For ScAlN2 (P3m1), the pressure giving a band gap of 3.25 eV within 0.01 eV is sought through PBE calculations in VASP 6.6.1. We considered exclusively the values 0, 3, 6 and 9 GPa.

Starting from 0 GPa, the result is 3.13 eV.
An initial calculation at the limit of the range gave a value below the target. Only settings in one direction are therefore left, and 6 GPa follows with 3.25 eV.
Since this matches the target of 3.25 eV within the tolerance, no further runs are needed.